# Screening crystals with the cubic perovskite structure for a target volume per atom

Task: among 10 crystals with the cubic perovskite structure, find one with a volume per atom of 47.94 Å³, within 1.00 Å³. Method: r2SCAN. Program: the unnamed code. One candidate per run. The table gives the known mean atomic mass of each candidate.

```
candidate  mean atomic mass (u)
NaPbF3                       57
MnPbO3                       62
NaGeI3                       95
CsSnI3                      126
SrTlBr3                     106
CsZnI3                      116
CsPbBr3                     116
KVF3                         29
YCuSe3                       78
KZnCl3                       42
```

Earlier data on crystals with the cubic perovskite structure: mean atomic mass and volume per atom mostly rise together. So a higher mean atomic mass points to a larger volume per atom. This guides the selection.

1. First candidate: YCuSe3. Its volume per atom comes out at 21.86 Å³.
2. Below the target. Next candidate: CsSnI3, with a higher mean atomic mass of 126 u. Result: 48.25 Å³.

It meets the target of 47.94 Å³ within the tolerance. The search stops after two runs.